Volume per atom of KScPb2O6 (Amm2) as a function of pressure

This record follows a search for the pressure that brings the volume per atom of KScPb2O6 (Amm2) to 14.236 Å³, within 0.070 Å³. All runs used r2SCAN in VASP 6.6.1. Calculations are available only at the following settings: 0, 4, 8 and 12 GPa.

At 0 GPa, the first run gives 15.283 Å³.

At this point the result is too high. It is known that pressure lowers the volume per atom. The search therefore continues with 4 GPa, and the value becomes 14.707 Å³.

The last two runs, joined by a straight line, point to about 7.3 GPa. The nearest available setting is 8 GPa. It gives 14.238 Å³.

That is close enough to the target of 14.236 Å³, and the search ends after three runs.

The following table gathers the runs discussed above and keeps the order in which they were made.

```
pressure (GPa)  volume per atom (Å³)
0                             15.283
4                             14.707
8                             14.238
```